A target transverse speed of sound among crystals that contain gallium

This section searches 12 crystals that contain gallium for a transverse speed of sound of 2.41 km/s, with a tolerance of 0.07 km/s. Each candidate is calculated in turn with MACE-MPA-0 using MACE. The table below lists the mean nearest-neighbour distance of every candidate, taken from earlier calculations.

```
candidate,mean nearest-neighbour distance (Å)
Ga2CoIr (P4/mmm),2.586
Zr6AlGaCo (P-6),2.763
AlGa6InO12 (P1),1.879
GaIn2Sb3 (Cm),2.763
AlGaB2N4 (P-42m),1.707
AlGaAg2O4 (P-3m1),2.023
GaIn2Cu3O6 (P-3m1),1.933
Ga2Cu2TeS3 (C2),2.359
Al2GaSbP2 (P3m1),2.422
MgZnGa4O8 (F-43m),2.003
ScTaGa2Pd2 (Pmc2_1),2.603
Ga3In5Ni4 (P-43m),2.607
```

For crystals that contain gallium, earlier results indicate that the mean nearest-neighbour distance and the transverse speed of sound mostly move in opposite directions: a larger mean nearest-neighbour distance tends to accompany a smaller value of transverse speed of sound. The choice of candidates follows this.

The first candidate is GaIn2Sb3, with a transverse speed of sound of 1.92 km/s. Too low a value calls for a smaller mean nearest-neighbour distance, so Ga2CoIr (2.586 Å) follows. It gives 2.10 km/s. A linear estimate from the last two results puts the target near a mean nearest-neighbour distance of 2.281 Å. The nearest remaining candidate is Ga2Cu2TeS3 (2.359 Å), which yields 2.32 km/s. To raise the value, the next candidate is AlGaAg2O4, with a smaller mean nearest-neighbour distance of 2.023 Å. Its result is 3.08 km/s. No untried candidate has a mean nearest-neighbour distance between 2.023 Å and 2.359 Å, which is the range that the guiding rule and the results so far indicate for the wanted crystal. The search therefore stops at this point. Its closest result was the value of 2.32 km/s for Ga2Cu2TeS3.